## Finding a wanted surface energy among films that contain gallium

The task is to find, among 14 films that contain gallium, one with a surface energy of 1.13 J/m², to within 0.05 J/m². Each candidate needs its own PBEsol calculation in VASP. We start from known values. The next table gives the mean nearest-neighbour distance of each candidate from earlier work.

| candidate | crystal structure | film | mean nearest-neighbour distance (Å) |
|---|---|---|---|
| AlGa2InP4(010) | Cm | 9.8 Å | 2.357 |
| GaAlSb2(100) | P-4m2 | 10.9 Å | 2.647 |
| ScGaN2(10-10) | R-3m | 3.6 Å | 1.972 |
| Ga3As2P(10-10) | P6_3mc | 3.4 Å | 2.352 |
| Ga2AsP(001) | C2/m | 20.0 Å | 2.374 |
| BaLiGaP2(100) | I-4m2 | 4.0 Å | 2.462 |
| AlGaO3(10-11) | R-3 | 12.1 Å | 1.836 |
| Ga3In2As4P(100) | I-4m2 | 6.1 Å | 2.488 |
| GaBN2(11-20) | P3m1 | 8.6 Å | 1.604 |
| AlGa2P2N(100) | Imm2 | 5.4 Å | 2.115 |
| AlGa3Sb4(010) | Cm | 4.3 Å | 2.611 |
| ScAlGaN3(110) | I4mm | 6.5 Å | 2.029 |
| Ga2SeS(100) | Pmn2_1 | 9.3 Å | 2.315 |
| Sc3Ga2N5(110) | I4/mmm | 6.6 Å | 2.120 |

Earlier results for films that contain gallium show that a larger mean nearest-neighbour distance mostly goes with a lower surface energy. We use this to choose the next candidate.

For AlGa2InP4(010), the first candidate, you obtain 0.73 J/m².

The result lies below the target. You move to a smaller mean nearest-neighbour distance and pick AlGa2P2N(100) (2.115 Å), which yields 1.10 J/m².

That matches the target of 1.13 J/m², and the search ends after two runs.